Target: a density of 2.938 g/cm³, within 0.200 g/cm³, among 12 crystals of space group P-62m. Candidates are calculated sequentially with PET-MAD-S 1.6 in UPET.

For all candidates, the mean atomic mass is available in advance:

\begin{tabular}{lr}
\hline
candidate & mean atomic mass (u) \\
\hline
YAlPd & 74 \\
Mg5In & 39 \\
LaInPt & 150 \\
TaP & 106 \\
La8Te & 138 \\
ZrAlNi & 59 \\
Ga2InAu3C3 & 98 \\
ZrVRu & 81 \\
Pd2Si & 80 \\
CaCuAs & 60 \\
Zr3VRu3Si2 & 76 \\
CaAgAs & 74 \\
\hline
\end{tabular}

The search draws on a trend seen in earlier results for crystals of space group P-62m, where a higher mean atomic mass mostly comes with a higher density.

1. The search starts with CaAgAs. Its density comes out at 5.785 g/cm³.
2. Since the value is too high, Mg5In is tried next because of its lower mean atomic mass of 39 u. Its result is 2.906 g/cm³.

With this result inside the tolerance, the crystal sought has been found.